Among 14 crystals that contain calcium, we look for a crystal whose elastic constant C44 equals 107.9 GPa within 3.0 GPa. Each candidate is calculated in turn with LDA in VASP 6.6.1. The table below lists the formation energy of each candidate from earlier calculations.

```
candidate              formation energy (eV/atom)
CaLiBi (half-Heusler)                       -0.77
CaNbSO2 (P4/mmm)                            -2.55
Ca2ZnO3 (P-3m1)                             -2.79
BaCa2Sb2 (P-3m1)                            -1.09
Ca2ZrPbO6 (P4/mmm)                          -2.67
SrCaTi2O6 (Fm-3m)                           -3.56
CaClF (P4/nmm)                              -3.48
Ca2MgO3 (P-3m1)                             -3.25
BaCa2As2 (P-3m1)                            -1.21
SrCaS2 (R-3m)                               -2.32
CaCl2 (fluorite)                            -2.61
Ca2TaAlO6 (P4/mmm)                          -3.42
BaCa2Bi2 (P-3m1)                            -0.97
BaCaCl2F2 (P4mm)                            -3.47
```

In earlier results for crystals that contain calcium, the elastic constant C44 is mostly lower where the formation energy is higher. This guides which candidate we examine next.

The search begins with BaCa2Sb2, which yields 26.4 GPa.

The value falls short of the target, and we choose SrCaTi2O6, whose formation energy is lower at -3.56 eV/atom. It gives 109.8 GPa.

The result identifies this crystal as the one sought.